Minimum direct gap of Si4SnC5 (P3m1) as a function of strain along [1-100] under uniaxial stress

We want the strain along [1-100] under uniaxial stress at which Si4SnC5 (P3m1) has a minimum direct gap of 2.410 eV, give or take 0.004 eV. I used GFN1-xTB in tblite to find it. The runs are limited to 0, +1, +2 and +3 %.

Starting at 0 %, I got 2.495 eV. Since the first run already used a setting at the end of the range, there was nowhere to go but back. Its value had been too high. I moved to +2 %. That run gives 2.437 eV. A straight line through the last two runs reaches the target at about +2.9 %. The nearest available setting is +3 %, which gives 2.407 eV. That is within the tolerance, so the search stops here.

I have put every run in the table below, in order.

| strain (%) | minimum direct gap (eV) |
|---|---|
| 0 | 2.495 |
| 2 | 2.437 |
| 3 | 2.407 |